## Matching a target effective hole mass within crystals of space group Cm that contain phosphorus

The study searches 11 crystals of space group Cm that contain phosphorus for one with an effective hole mass of 0.11 mₑ, within 0.01 mₑ. We compute the effective hole mass for one candidate after another, using LDA in GPAW 26.7.0. A relaxation with r2SCAN precedes these calculations and fixes the structures. The following table collects the band gap of the candidates, taken from earlier calculations.

| candidate | band gap (eV) |
|---|---|
| Al4As3P | 1.6 |
| Al5GaSbAs3P2 | 0.9 |
| Ga3AsP2 | 1.0 |
| Al6SbAs3P2 | 1.0 |
| Al8AsP7 | 1.4 |
| Al3Ga3SbAs3P2 | 0.7 |
| AlGaInP3 | 1.4 |
| Ga3InAsP3 | 0.8 |
| AlGa2P3 | 1.5 |
| Ga4As3P | 0.6 |
| Al5InP6 | 1.3 |

Earlier results for crystals of space group Cm that contain phosphorus show that those with a larger band gap mostly have a larger effective hole mass. This guides the choice of candidates. Our first calculation, on Al5GaSbAs3P2, returns 0.26 mₑ. The result exceeds the target. We therefore pick Ga4As3P, whose band gap is smaller at 0.6 eV, and obtain 0.11 mₑ. The search therefore ends with this crystal after two runs.